We want to find the pressure at which YSc4GaN6 (P4mm) has a lattice parameter a of 3.161 Å, allowing 0.002 Å either way. Each run is a calculation with PBEsol in VASP. Runs are available at 0, 3, 6 and 9 GPa and at no other settings.

To begin, we try 9 GPa. The result is 3.148 Å. A value that is too low can be corrected with some basic physics: pressure usually shortens the lattice parameters. So we move to 6 GPa. This gives 3.161 Å. This result is close enough to the target, so the search stops after two runs.